## Setting biaxial strain in the (111) plane so that SnO2 (Pa-3) has the wanted minimum direct gap

Target: a minimum direct gap of 3.0 eV for SnO2 (Pa-3), with a tolerance of 0.1 eV. The setting to vary is the biaxial strain in the (111) plane, and the calculations use PBE0@PBE in GPAW 26.7.0. The crystal structures had been relaxed with PBE before these calculations. We can only run the calculations at -2, -1, 0, +1 and +2 %.

First setting: 0 %. Result: 2.7 eV.

That is too low. One run does not show which way to go, so a second run follows at +2 %. It gives 2.1 eV.

The linear estimate from the last two runs puts the target near -1.0 %. We run at -1 %, the closest setting available, and get 2.8 eV.

A linear estimate based on the last two runs gives -1.9 %. Next is -2 %, the closest available setting, with a result of 3.0 eV.

This is within the tolerance, so the search ends here.